## Matching a desired maximum zone-centre phonon frequency without LO shift within crystals that contain selenium

Among 13 crystals that contain selenium, we look for one with a maximum zone-centre phonon frequency without LO shift of 91.9 cm⁻¹ within 8.0 cm⁻¹. The maximum zone-centre phonon frequency without LO shift is calculated for one candidate at a time with r2SCAN in the unnamed plane-wave code.

Earlier calculations provide the volume per atom for every candidate. The following table collects these values.

\begin{tabular}{lrr}
\hline
candidate & structure & volume per atom (Å³) \\
\hline
TiSe2 & P4\_2/mnm & 22.746 \\
Cd6SeS5 & P3m1 & 25.952 \\
AlInCu2SeS3 & P1 & 20.513 \\
LiAl3As2Se2 & P-4m2 & 22.974 \\
Sn2SeS & P4/mmm & 25.962 \\
Zn2TeSe & I-42d & 25.522 \\
LiTaSe3 & R3c & 22.127 \\
AlAgSe2 & P3m1 & 21.407 \\
ZnCu2PbSe4 & I-42m & 23.917 \\
Zn6SeS5 & P3m1 & 20.097 \\
LiScCo4Se8 & F-43m & 19.513 \\
Cu2ZnSnSe4 & I-42m & 23.105 \\
MgZnSe2 & Pmc2\_1 & 24.523 \\
\hline
\end{tabular}

The choice of candidates is guided by earlier results for crystals that contain selenium. In these, the maximum zone-centre phonon frequency without LO shift is mostly lower when the volume per atom is larger. Candidate 1 is AlInCu2SeS3. Its maximum zone-centre phonon frequency without LO shift is 421.6 cm⁻¹. Since the value is too high, Sn2SeS is taken next for its larger volume per atom of 25.962 Å³. The result is 94.3 cm⁻¹. The result agrees with the target of 91.9 cm⁻¹ within the tolerance. This crystal is the one looked for.